## Y2GaInO6 (P-6m2): finding the pressure that gives a wanted lattice parameter c

We looked for the pressure at which the lattice parameter c of Y2GaInO6 (P-6m2) comes to 11.97 Å, allowing a tolerance of 0.01 Å. Each run used revPBE in VASP 6.6.1. Bear in mind that we can only look at 0, 1.5, 3 and 6 GPa, since those are the settings for which runs can be done here.

At 0 GPa, the starting point, the result is 12.06 Å. The value so far is too high. Since pressure usually shortens the lattice parameters, the next setting to try is 1.5 GPa, which gives 12.01 Å. A straight-line estimate through the last two runs lands at about 2.7 GPa. Since 3 GPa is the nearest available setting, that was run next, giving 11.97 Å. The search is finished: the result lies within the tolerance, reached in three runs.

For reference, here are the runs from this entry in the order in which they were done.

```
pressure (GPa)  c (Å)
0               12.06
1.5             12.01
3               11.97
```